**Tuning the volume per atom of CuHgAs (P4/nmm) by pressure**

To find the pressure that brings the volume per atom of CuHgAs (P4/nmm) to 18.27 Å³ (within 0.07 Å³), a series of PBE calculations was run in the unnamed plane-wave code. Runs are available only at 0, 1.5, 3 and 6 GPa.

Run 1 was made at 0 GPa and gave 19.05 Å³. At this stage the value is too high. Given that pressure lowers the volume per atom, 3 GPa is the setting to try. It returns 18.27 Å³. This lies within tolerance of the target of 18.27 Å³, and the search ends after two runs.